The aim of this experiment is to find the pressure at which ZnCdF4 (Cmmm) has a lattice parameter c of 3.274 Å, with a tolerance of 0.003 Å. The runs use PBEsol in GPAW. Within this protocol, a run can be made at each of 0, 3, 6, 9 and 12 GPa, and at no setting outside this list.

Run 1 is made at 0 GPa. It gives 3.290 Å. The present result is too high, and pressure usually shortens the lattice parameters. This points to 3 GPa as the next setting. There the value comes out at 3.273 Å. This value satisfies the tolerance, so the protocol stops at this point. For reference, interpolating between the runs gives about 2.82 GPa as the setting for exactly 3.274 Å.